Aim: find the pressure at which the product of resistivity and mean free path of Mo (bcc) reaches 5.68 ×10⁻¹⁶ Ω m², within 0.03 ×10⁻¹⁶ Ω m². Calculations with r2SCAN+rVV10 in VASP answer this. The available settings are 0, 5, 10 and 20 GPa. No other setting can be run.

Run 1 is at 10 GPa. It gives 5.98 ×10⁻¹⁶ Ω m². The value is too high. One run does not show the direction. A second run at 0 GPa gives 6.25 ×10⁻¹⁶ Ω m². The last two runs define a straight line. It meets the target near 21.1 GPa. The closest setting is 20 GPa, which gives 5.70 ×10⁻¹⁶ Ω m². The target 5.68 ×10⁻¹⁶ Ω m² is met within the tolerance. The search ends here.

The table gives every run in sequence.

| pressure (GPa) | resistivity × mean free path (×10⁻¹⁶ Ω m²) |
|---|---|
| 10 | 5.98 |
| 0 | 6.25 |
| 20 | 5.70 |